Question: which of 14 crystals that contain zinc reaches an elastic constant C13 of 99.62 GPa, to within 2.00 GPa? Candidates are run one after another with PET-MAD-S 1.6+D3(BJ) in UPET.

From earlier calculations, the candidates have the following values of mean nearest-neighbour distance:

| candidate | structure | mean nearest-neighbour distance (Å) |
|---|---|---|
| Zn3HgS4 | P3m1 | 2.3457 |
| ZnTe | R3m | 2.6269 |
| ZnPbTeSe | R3m | 2.6826 |
| Zn7Se2S5 | I-4m2 | 2.3444 |
| Zn4Hg4Te5S3 | P3m1 | 2.5563 |
| Mg3ZnI8 | P-3m1 | 2.8784 |
| BaZnPF | P4/nmm | 2.5429 |
| ZnSnPbSe4 | I-4 | 2.5547 |
| ZnSiN2 | R3m | 1.7713 |
| Zn3CdS4 | P3m1 | 2.3440 |
| Zn2PI | R3m | 2.3919 |
| MgZnCl4 | P-4m2 | 2.3112 |
| Zn2BeHg2Te5 | R3m | 2.6277 |
| ZnCdAsI | R3m | 2.5170 |

The choice is guided by earlier results for crystals that contain zinc, where the elastic constant C13 is mostly lower when the mean nearest-neighbour distance is larger.

The search begins with Mg3ZnI8, at 5.32 GPa.

Too low. We move to a smaller mean nearest-neighbour distance and try MgZnCl4 (2.3112 Å), which gives 15.18 GPa.

The result is below the target, so the next candidate should have a smaller mean nearest-neighbour distance. ZnSiN2, with 1.7713 Å, comes out at 99.84 GPa.

That fits, so the search stops with this crystal.